This report tracks a search for the pressure that brings the lattice parameter a of NdVO3 (cubic perovskite) to 3.770 Å within 0.002 Å, using PBEsol in VASP. At present, runs can be done only at 0, 1.5, 3, 4.5 and 6 GPa.

The first result, at 0 GPa, is 3.804 Å. It is known that pressure usually shortens the lattice parameters. With the value too high, the next setting is 3 GPa, and it gives 3.786 Å. A straight line through the last two results meets the target at about 5.7 GPa, so we run at the nearest available setting, 6 GPa, and get 3.770 Å. The result meets the target of 3.770 Å within tolerance, and the search is complete.